### Matching a target minimum direct gap within crystals of space group C2

Among 12 crystals of space group C2, I searched for one with a minimum direct gap of 1.00 eV, to within 0.10 eV, calculating candidates one by one with PBEsol in GPAW.

From earlier calculations I already have the formation energy for every candidate, listed below.

```
candidate    formation energy (eV/atom)
AlGa3Ag4Te8                     -0.2486
KInP2S7                         -0.5411
MgZnAs2O7                       -1.5913
LaLuTa2O8                       -3.2493
Zn2Al3InSe8                     -0.7323
Al3In2As5                       -0.3394
LaLuSi2O7                       -3.2074
HfWO5                           -2.6873
Al3GaFe2                        -0.3048
Si5Ge6Pb                         0.0928
GePb2O6                         -1.0916
AuAsP2Se7                        0.0826
```

I rely on a trend seen in earlier results for crystals of space group C2: those with a higher formation energy mostly have a smaller minimum direct gap. Starting with KInP2S7, I obtain a minimum direct gap of 2.06 eV. To bring the value down I go to a higher formation energy: Si5Ge6Pb at 0.0928 eV/atom gives 0.49 eV. Drawing a straight line through the two most recent results, the target corresponds to a formation energy of roughly -0.1131 eV/atom. Of the candidates left, AlGa3Ag4Te8 (-0.2486 eV/atom) is nearest, and its result is 0.43 eV. With AlGa3Ag4Te8 the value went the wrong way, contrary to the rule of thumb. The formation energy alone does not decide it, and I go on. To bring the value up I go to a lower formation energy: Al3In2As5 at -0.3394 eV/atom gives 0.95 eV. I stopped here, since this crystal fits the target of 1.00 eV.